Which biaxial strain in the (110) plane puts the mean nearest-neighbour distance of ZnCu2GeSe4 (I-42m) at 2.437 Å, allowing 0.001 Å either way? Runs with PET-OMat-S in UPET provide the answer. Runs were possible at a fixed set of values, namely 0, +0.75, +1.5 and +2.25 %.

We start at 0 %. The result is 2.431 Å.

The value stands too low at this point. Because stretching a crystal usually moves its atoms apart, the right move is clear. The search goes to +1.5 %. There it finds 2.444 Å.

The last two runs define a straight line. It hits the target at roughly +0.69 %. At +0.75 %, the nearest setting, the value is 2.437 Å.

It lies within the tolerance of the target. No further run is needed.